At which biaxial strain in the (100) plane does the mean nearest-neighbour distance of WMoSe2S2 (Cm) reach 2.4628 Å, within 0.0007 Å? This is determined here through GFN1-xTB calculations in tblite 0.8.0. Results can be obtained at -1, -0.5, 0, +0.5 and +1 %. Intermediate or additional settings are not available.

The search begins at 0 %, which gives 2.4693 Å. At this stage the result is too high. It is known that stretching a crystal usually moves its atoms apart. The search therefore moves to -1 %, where the value is 2.4625 Å. This lies within the tolerance, and the search ends here. By interpolation, a value of precisely 2.4628 Å corresponds to roughly -0.956 %.